Task: among 12 crystals that contain sodium, locate one whose band gap lies within 0.20 eV of 1.23 eV. Each candidate gets its own MS2 calculation in GPAW. Before these calculations, another method, PBEsol, relaxes the crystal structures. The mean atomic mass is already known for every candidate:

\begin{tabular}{lr}
\hline
candidate & mean atomic mass (u) \\
\hline
CsNa3I4 (Pm-3m) & 88.69 \\
Na3TaS4 (P-43m) & 47.27 \\
NaAsTeSe (P3m1) & 76.12 \\
NaSbO2 (P4mm) & 44.19 \\
NaLi2H3 (P-3m1) & 6.65 \\
NaLiNb2O6 (R3) & 31.17 \\
Na3LiS4 (P-3m1) & 25.52 \\
NaCuHgTe2 (P-4m2) & 108.47 \\
Na3As (P6\_3/mmc) & 35.97 \\
KNa2ScF6 (Fm-3m) & 24.40 \\
KNa2TlF6 (Fm-3m) & 40.34 \\
Na2Cd3Te4 (P-43m) & 99.29 \\
\hline
\end{tabular}

Earlier results for crystals that contain sodium show that those with a higher mean atomic mass mostly have a smaller band gap. This guides the choice of candidates.

The calculation for KNa2TlF6, our first pick, gives 3.69 eV. That is too high, so we move to a crystal with a higher mean atomic mass: CsNa3I4, at 88.69 u. It gives 3.64 eV. We need a lower value and turn to NaCuHgTe2, with a higher mean atomic mass of 108.47 u. It returns 0.00 eV. Linear estimate: a mean atomic mass of about 101.79 u. Nearest remaining candidate: Na2Cd3Te4 (99.29 u). Result: 1.27 eV. This crystal fits 1.23 eV, so the search closes after four runs.